# Selecting the pressure for a given mean nearest-neighbour distance in MgTe (P6_3/mmc)

Calculations with LDA in VASP 6.6.1 are used to find the pressure at which the mean nearest-neighbour distance of MgTe (P6_3/mmc) matches 2.7326 Å, with a tolerance of 0.0060 Å. Runs were possible at 0, 2, 4, 6 and 8 GPa only, and the discussion below is confined to these settings.

The first calculation, at 0 GPa, gives 2.7809 Å. At 2 GPa, the calculation gives 2.7443 Å. This setting was selected because the preceding value was too high and because pressure usually brings the atoms closer together.

The previous step brought the value closer to the target without reaching it. Continuing in the same direction, a run at 6 GPa yields 2.6849 Å. With the target bracketed by the runs at 2 GPa and 6 GPa, the next setting, 4 GPa, is taken from between them. It yields 2.7128 Å. A linear interpolation between the results for 2 GPa and 4 GPa suggests that the target of 2.7326 Å would be reached at approximately 2.7 GPa. These two settings are neighbours, however, and neither yields a result within the tolerance, so the search ends without a match. The closer of them is 2 GPa, with 2.7443 Å.

The runs described above are collected in the table below, in the order in which they were carried out.

| pressure (GPa) | mean nearest-neighbour distance (Å) |
|---|---|
| 0 | 2.7809 |
| 2 | 2.7443 |
| 6 | 2.6849 |
| 4 | 2.7128 |